## Search over thickness of a film with (001) faces for a target band gap of HfO2 (P2_1/c)

Wanted is the thickness of a film with (001) faces at which the band gap of HfO2 (P2_1/c) comes to 4.71 eV, give or take 0.01 eV. The answer comes from calculations with r2SCAN in the unnamed code. Runs are possible only at 5.2, 7.9, 10.5 and 13.1 Å.

At 7.9 Å, the first calculation gives 4.73 eV. The result is too high, and one run cannot show the direction. So the next run is at 10.5 Å, which gives 4.71 eV. This lies within the tolerance. The search ends after two runs.